Looking for the biaxial strain in the (001) plane that gives WO3 (Pbcn) a volume per atom of 13.48 Å³ (within 0.04 Å³). Using HSE06 in the unnamed code. The available settings are -3, -2, -1 and 0 %. Nothing in between can be run.

Initial setting 0 %. Got 13.79 Å³. So far the value is too high. We know that stretching a crystal usually gives it more volume. That points to -2 %, which gives 13.60 Å³.

A line through the last two points hits the target near -3.3 %. Closest option is -3 %. Got 13.38 Å³. None of the settings gives a result within the tolerance. The target, 13.48 Å³, lies between the results of the neighbours -3 % and -2 %. -3 % is nearest, with 13.38 Å³. A straight line between them gives about -2.5 % at the target.